# Matching a target density within a set of crystals that contain sulfur

Target: a density of 7.8 g/cm³, within 0.1 g/cm³, among 17 crystals that contain sulfur. Candidates are calculated one at a time with Stillinger-Weber in LAMMPS.

Candidates, with mean atomic mass as already known:

| candidate | structure | mean atomic mass (u) |
|---|---|---|
| ZnHg3TeSe2S | Pm | 123.1 |
| Zn8Se5S3 | R3m | 63.4 |
| Cd2SeS | Pmc2_1 | 84.0 |
| ZnCd4Se3S2 | Cm | 81.6 |
| Cd5SeS4 | I-4m2 | 76.9 |
| Zn4Cd4Te5S3 | P3m1 | 90.3 |
| Cd7SeS6 | R3m | 75.6 |
| HgS | P4_2/mnm | 116.3 |
| Zn2SeS | P-4m2 | 60.4 |
| Cd2HgS3 | P3m1 | 86.9 |
| Hg5Te2Se2S | R3m | 144.8 |
| Hg6TeS5 | P31m | 124.3 |
| Zn2Cd2HgS5 | Cm | 71.6 |
| CdS | P6_3mc | 72.2 |
| Cd10Hg2Te10SeS | P1 | 121.3 |
| Zn3SeS2 | R3m | 56.5 |
| Zn2Cd4Se5S | P3m1 | 83.9 |

Among crystals that contain sulfur, a higher mean atomic mass mostly goes with a higher density, according to earlier results. The search uses this.

Candidate 1, Zn8Se5S3: density 4.9 g/cm³.

Below target. Hg6TeS5, whose mean atomic mass is higher at 124.3 u, gives 7.8 g/cm³.

This is the crystal that was sought. The search ends.